# The biaxial strain in the (0001) plane that gives ZrSiC2 (P3m1) a chosen band gap

This entry records a search for the biaxial strain in the (0001) plane at which ZrSiC2 (P3m1) attains a band gap of 0.56 eV to within 0.04 eV, using PBEsol in Quantum ESPRESSO 7.5. Calculations for this entry are available only at -4.5, -3, -1.5 and 0 %.

Starting at 0 %, the calculation gives 0.85 eV. Too high at the extreme setting, so the next run moves inward. At -1.5 % the result is 0.53 eV. The value is close enough to the target of 0.56 eV, which ends the search after two runs. Exactly 0.56 eV would correspond, by interpolation between the runs, to about -1.36 %.